## A search of crystals that contain tungsten for a chosen formation energy

Calculations with rev-vdW-DF2 in VASP are used, one candidate at a time, to find which of 9 crystals that contain tungsten reaches a formation energy of -0.4077 eV/atom, allowing 0.0200 eV/atom. Earlier calculations give the volume per atom of each candidate, as listed in the table below.

| candidate | volume per atom (Å³) |
|---|---|
| V2WMoO8 (P-6m2) | 11.0 |
| ReWS4 (P-6m2) | 17.8 |
| WSnSe2S2 (P2/m) | 22.5 |
| NbW2Mo3Se6S6 (P-62m) | 19.3 |
| Ta2WMoSe8 (Imm2) | 21.3 |
| WTeSe (P-3m1) | 23.0 |
| HfWSnSe6 (P3m1) | 23.8 |
| VWMoS6 (Cm) | 17.4 |
| NbW3Se8 (P-6m2) | 20.9 |

The choice is guided by earlier results for crystals that contain tungsten, in which the volume per atom and the formation energy mostly rise together. The crystal NbW3Se8 comes first, and its formation energy turns out to be -0.6225 eV/atom. The value is too low, which points to a larger volume per atom. The next choice, WSnSe2S2 at 22.5 Å³, yields -0.4062 eV/atom. With this the result falls inside the tolerance, which identifies the crystal that was looked for.